Calculations with PBE in Quantum ESPRESSO 7.5 are used to determine the thickness of a film with (11-20) faces at which MgZnCdO3 (P3m1) reaches a mean nearest-neighbour distance of 1.9875 Å, allowing a deviation of 0.0020 Å. Calculations are available only at 5, 6.7, 8.4 and 10.1 Å, so the answer can be given only in terms of these settings.

A first calculation at 5 Å gives a value of 1.9539 Å.

With the first run at one end of the range producing a value that was too low, only settings lying on one side were left to examine. Of these, 6.7 Å came next, and the result was 1.9635 Å.

The change went the right way without going far enough, so a run further along, at 8.4 Å, follows. It gives 1.9806 Å.

This is closer to the target but still short of it, and the search therefore continues in the same direction at 10.1 Å, which yields 1.9866 Å.

This lies within the tolerance of the target, and the search therefore ends here.